### Crystals that contain silicon screened for band gap

Which of 10 crystals that contain silicon has a band gap of 3.1 eV, within 0.1 eV? The band gap is calculated with HSEsol in VASP 6.6.1, one candidate at a time. The geometries used here were relaxed with HSE06 first.

For guidance, here is the known mean atomic mass of each candidate:

```
candidate,mean atomic mass (u)
GeSiO3 (cubic perovskite),29.74
ZnSiAs2 (I-42d),60.83
Si3GeC2 (Cmc2_1),30.15
SiC (P6_3mc),20.05
Nb2Co2SiGe (P-4m2),67.40
NbCoSi (half-Heusler),59.97
FeSi (P2_13),41.97
Nb4Co4SiGe3 (P-43m),71.11
SiGeO4 (I-4),27.45
Nb4Co4Si3Ge (P-43m),63.69
```

The choice is guided by earlier results. For crystals that contain silicon, a higher mean atomic mass mostly means a smaller band gap. For the first candidate, Nb2Co2SiGe, the band gap is 1.6 eV. This is too low. The next candidate should have a lower mean atomic mass. FeSi, at 41.97 u, gives 1.4 eV. Contrary to the rule of thumb, FeSi moved the result away from the target. The mean atomic mass does not account for everything. More candidates follow. Since the result is too low, the next choice is SiC, with a lower mean atomic mass of 20.05 u. The calculation gives 3.1 eV. The result matches the target within the tolerance. The search ends with this crystal after three runs.